Using PBE in VASP, we will calculate the maximum zone-centre phonon frequency without LO shift of 13 elemental crystals one by one until we find one at 113.7 cm⁻¹, allowing a deviation of 20.0 cm⁻¹.

Here is the volume per atom of every candidate, taken from earlier calculations:

```
candidate      volume per atom (Å³)
Sn (diamond)                   36.8
Be (hcp)                        7.9
Sn (hcp)                       27.7
Si (I4_1/amd)                  15.3
Ni (hcp)                       10.9
Ga (Cmce)                      20.3
C (diamond)                     5.7
K (hcp)                        73.8
Hg (P6/mmm)                    30.2
Si (P4_32_12)                  18.4
Pb (diamond)                   43.6
Co (hcp)                       10.8
Hf (hcp)                       22.5
```

What do earlier results for elemental crystals tell us? Mostly, a larger volume per atom goes together with a lower maximum zone-centre phonon frequency without LO shift, and we will let this guide the choice.

1. Starting with Hg, the calculation yields 49.5 cm⁻¹.
2. That falls short, so the next candidate is Sn (hcp), with a smaller volume per atom of 27.7 Å³. Its result is 85.6 cm⁻¹.
3. This is too low, so a crystal with a smaller volume per atom is taken next: Hf, with 22.5 Å³. It gives 96.2 cm⁻¹.

Here we have found the crystal we wanted, after three runs.